Using PBE in VASP, we searched for the biaxial strain in the (10-10) plane that brings the in-plane stress of TaMoN2 (P6_3/mmc) to 8.7 GPa, with a tolerance of 1.0 GPa. Our runs are restricted to -1.5, -0.75, +0.75 and +1.5 %, which means any answer must come from among these points.

The first run, at +0.75 %, gave 5.6 GPa. The value obtained so far was too low, and since more stretching needs more tensile stress, the search moved to +1.5 %, which gave 10.9 GPa. With the neighbouring settings +0.75 % and +1.5 % bracketing the target of 8.7 GPa but neither result within the tolerance, the search concluded without success. Of the two, +1.5 % came nearest, at 10.9 GPa. Linear interpolation between them gives an estimate of about +1.19 %.